The biaxial strain in the (001) plane at which NbSi2 (I4/mmm) reaches a given mean nearest-neighbour distance

The runs below search for the biaxial strain in the (001) plane that gives NbSi2 (I4/mmm) a mean nearest-neighbour distance of 2.683 Å, allowing 0.001 Å either way. They were done with PET-OMat-S in UPET. Within this data set, results can only be looked up at -0.5, 0, +0.5 and +1 %.

The first setting tried is +1 %, and the result is 2.701 Å. The value so far is too high. Since stretching a crystal usually moves its atoms apart, the next run uses 0 %, which gives 2.683 Å. The target is met at 0 %, with a result of 2.683 Å. This took two runs.